**A search for a target minimum direct gap of Y3Al2GaIn2N8 (Cm) by adjusting the strain along [100] under uniaxial stress**

At which strain along [100] under uniaxial stress does the minimum direct gap of Y3Al2GaIn2N8 (Cm) come to 1.963 eV, within 0.001 eV? This is answered with calculations using r2SCAN in the unnamed code. At settings other than -2.4, -1.2, 0, +1.2 and +2.4 %, no runs could be done.

The search begins at +2.4 %, and the result there is 1.849 eV. With the first run at the limit of the range and its value too low, only the settings on the far side were left to try. 0 % came next and gave 1.961 eV. The last step was in the right direction but too short. Continuing to −2.4 % gives 1.998 eV. Since the results at −2.4 % and 0 % are on opposite sides of the target, −1.2 % is tried next and gives 1.963 eV. The result lies close enough to 1.963 eV to count as a match, and the search stopped here.